### Choosing from crystals of three elements by effective hole mass

To find which of 17 crystals of three elements comes within 0.20 mₑ of an effective hole mass of 4.39 mₑ, I ran RPBE in VASP for one candidate at a time. The geometries come from a prior relaxation with PBEsol. Earlier calculations already give the minimum direct gap of every candidate. They are listed below.

| candidate | minimum direct gap (eV) |
|---|---|
| AlBiO3 (R3c) | 3.110 |
| Al3As2P (Cmc2_1) | 2.071 |
| Sc5GaN6 (C2/m) | 0.838 |
| Al2AsP (R3m) | 2.318 |
| Y2Ge2Te5 (P-3m1) | 0.941 |
| Ti2Sb2O7 (Fd-3m) | 1.990 |
| HfNiSi (half-Heusler) | 1.147 |
| Ca2GeO4 (P2_1/c) | 4.277 |
| Zn2HgSe3 (Imm2) | 0.543 |
| PtGeO3 (Cc) | 0.750 |
| LiAgCl2 (P4/mmm) | 3.901 |
| Ga2BP3 (Imm2) | 1.183 |
| MgSiN2 (Pna2_1) | 4.617 |
| Hf2Sb2O7 (Fd-3m) | 2.285 |
| YAlN2 (P3m1) | 2.665 |
| CdPbSe2 (R-3m) | 0.831 |
| Al4SiO8 (C2/m) | 4.728 |

The choice of candidates rests on earlier results for crystals of three elements: those with a larger minimum direct gap mostly have a larger effective hole mass. I started with Al3As2P. Its effective hole mass comes out as 0.36 mₑ. The value is too low, so a larger minimum direct gap is needed. MgSiN2, at 4.617 eV, gives 1.43 mₑ. Too low. I moved to a larger minimum direct gap with Al4SiO8 (4.728 eV), which gives 4.50 mₑ. This crystal is the one being sought, so the search ends after three runs.